## Which biaxial strain in the (001) plane gives AuO2F6 (P-1) the wanted density?

For AuO2F6 (P-1), the task is to find the biaxial strain in the (001) plane at which the density comes to 4.879 g/cm³, give or take 0.005 g/cm³. The runs were done with rev-vdW-DF2 in VASP 6.6.1. Since the calculations can only be done at 0, +1.5, +3 and +4.5 %, the question really comes down to which of these settings gets closest.

At +4.5 %, the starting point, the result is 4.780 g/cm³. The current result is too low, and stretching a crystal usually lowers its density. Putting those two together, the next setting to try was +1.5 %. It gave 4.812 g/cm³. This is closer, but still short of the target. So I went on to 0 %, which gives 4.878 g/cm³. This result is within the tolerance, which ends the search.